**Volume per atom as the selection criterion among crystals of space group P4/mmm**

The aim was to find which of 13 crystals of space group P4/mmm had a volume per atom of 12.6 Å³, within 0.7 Å³. The volume per atom was calculated for one candidate at a time with r2SCAN in the unnamed code.

For all candidates, the mean atomic mass was known beforehand:

```
candidate   mean atomic mass (u)
ScPb2SbO6                   67.7
BaAgO2                      69.3
KSrHf2O6                    58.0
KScTi2O6                    27.6
ZnCuO2                      40.2
ZrTi2VN4                    36.7
NbRu                        97.0
GaInTe2                    109.9
Ti5Ru4W                     82.7
Al2SnPbO6                   47.6
ZrInN2                      58.5
Sn3PbSe3S                  104.0
ZnFe2Co4Si                  55.1
```

Earlier results for crystals of space group P4/mmm showed that those with a higher mean atomic mass mostly had a larger volume per atom. This trend guided the choice of candidates.

For Sn3PbSe3S, the first candidate, the result was 27.1 Å³. The result lay above the target. The next candidate, ZnCuO2, had a lower mean atomic mass (40.2 u) and gave 9.4 Å³. A linear estimate from the last two results placed the target near a mean atomic mass of 51.7 u. The closest candidate left was ZnFe2Co4Si, at 55.1 u, which gave 11.0 Å³. From the last two points, a straight line gave about 70.0 u for the mean atomic mass at the target. BaAgO2, with 69.3 u, was nearest among those left and gave 16.7 Å³. A straight line through the two latest results set the target near a mean atomic mass of 59.1 u, so ZrInN2, at 58.5 u, was calculated next. It gave 12.6 Å³. The match was found here, after five runs.